At which pressure does the lattice parameter c of W3Si5Ge (Fmm2) reach 7.8325 Å, within 0.0080 Å? We answer this with PET-MAD-S 1.6 calculations in UPET 0.3.1. The calculations can be run at 0, 4, 8, 12 and 16 GPa and at no other settings.

The first run, at 8 GPa, gives 7.7954 Å. The value so far is too low. Since pressure usually shortens the lattice parameters, the next setting is 0 GPa, which gives 7.8800 Å. A straight line through the last two runs reaches the target at about 4.5 GPa. The nearest available setting is 4 GPa, which gives 7.8360 Å. This meets the target of 7.8325 Å within tolerance, and the search ends after three runs in total.